## Biaxial strain in the (0001) plane as a handle on the mean nearest-neighbour distance of Cd2TeSe (P3m1)

In this exercise, the biaxial strain in the (0001) plane is varied until the mean nearest-neighbour distance of Cd2TeSe (P3m1) lies within 0.0020 Å of 2.7237 Å. The mean nearest-neighbour distance is calculated with PBE in CP2K. For this exercise, the available settings are limited to -1.5, 0, +1.5 and +3 %.

The first run, at +3 %, gives 2.7623 Å. So far the result is too high, and it is known that stretching a crystal usually moves its atoms apart. The search therefore continues with 0 % and obtains 2.7365 Å. Next, a linear estimate from the last two runs gives about -1.5 %, so the run is made at -1.5 %. It gives 2.7237 Å. This result lies within the tolerance, and the search ends here.